What biaxial strain in the (0001) plane gives Be (hcp) the minimum optical phonon frequency we want?

At which biaxial strain in the (0001) plane does the minimum optical phonon frequency of Be (hcp) reach 469.8 cm⁻¹, give or take 0.5 cm⁻¹? Calculations with PBEsol in the unnamed plane-wave code can answer that. Runs are possible at -1.6, -0.8, 0, +0.8 and +1.6 %, and at no other settings.

The first run, at 0 %, gives 471.9 cm⁻¹.
That lies above the target. To see which way to go, a second run is made at -1.6 %, and it gives 476.4 cm⁻¹.
A straight line through the last two runs reaches the target at about +0.75 %. The nearest available setting is +0.8 %, which gives 469.5 cm⁻¹.
With this result inside the tolerance, the search is complete after three runs.